Band gap as a selection criterion for crystals that contain sodium

The 17 crystals that contain sodium considered here are calculated one at a time with r2SCAN in GPAW, until one gives a band gap of 4.163 eV within 0.100 eV. Each candidate's mean atomic mass, known beforehand, is given in the table below.

| candidate | structure | mean atomic mass (u) |
|---|---|---|
| Na3NbS4 | I-43m | 36.3 |
| NaLaSn2O6 | I-42m | 49.5 |
| NaLaO2 | R-3m | 48.5 |
| Na6AsPO8 | P23 | 23.2 |
| NaLiY2S4 | C2/m | 42.0 |
| NaAu3S2 | C2/m | 113.0 |
| NaLuS2 | R-3m | 65.5 |
| NaMgSb | P6_3mc | 56.4 |
| NaAgCO3 | P6_3/mmc | 31.8 |
| Na4HgP2 | R-3m | 50.6 |
| Na2PdI2Br4 | I4/mmm | 80.6 |
| NaBiF6 | R-3 | 43.2 |
| NaPt2S3 | R-3m | 84.9 |
| NaLaTe2 | R-3m | 104.3 |
| NaTi2BiO6 | C2/m | 42.4 |
| NaAgCl2 | R-3m | 50.4 |
| K2NaSb | P6_3mc | 55.7 |

For crystals that contain sodium, earlier calculations indicate that the band gap is mostly smaller where the mean atomic mass is higher. The selection of candidates follows this trend.

For NaMgSb, the first candidate, the band gap comes out at 1.293 eV. The result falls short of the target. The next candidate is therefore Na6AsPO8, whose mean atomic mass is lower at 23.2 u, and it yields 4.158 eV. With the target of 4.163 eV met within the tolerance, the search ends here, after two runs, with this crystal.